## Finding the biaxial strain in the (010) plane that gives Zn4S3O (Cm) the strain normal to the plane we want

You wanted to know at which biaxial strain in the (010) plane Zn4S3O (Cm) has a strain normal to the plane of −1.15 %, to within 0.20 %. I ran PBE+D3(BJ) in VASP at several settings to find out. Runs are possible at -2.4, -1.2, +1.2 and +2.4 % and at no setting in between.

First I tried −1.2 % and got 1.14 %.

With the current value too high, and given that a crystal that is stretched in a plane usually gets thinner across it, the sensible next step was +2.4 %. It produced −1.96 %.

The last two runs, joined by a straight line, point to roughly +1.5 %. I used +1.2 %, the closest available, and it gave −1.04 %.

That was close enough, so the search ended after three runs.